At which share of Ga replaced by Al does the electronic permittivity of ScGaN2 (R-3m) equal 8.31, within 0.05? Calculations with PBE in VASP settle it. Only 0, 33.3, 66.7 and 100 % can be used. Other settings are not available for runs.

The search starts at 33.3 %. The result is 8.66. The result lies above the target. A second setting is needed to see the trend. At 66.7 %, the value is 8.31. The result meets the target of 8.31 within the tolerance. The search stops after two runs.